Which strain along [001] under uniaxial stress gives IrO2 (rutile) a volume per atom of 10.61 Å³, to within 0.01 Å³? Runs with r2SCAN in the unnamed plane-wave code settle the question. Only the settings -2, -1, 0, +1 and +2 % are available for runs.

The first run, at -2 %, gives 10.55 Å³.

So far the result is too low. We know that stretching a crystal usually gives it more volume. This tells us which side to search, and the next run uses 0 %, which gives 10.61 Å³.

The run at 0 % gives 10.61 Å³, close enough to 10.61 Å³. You stop here after two runs.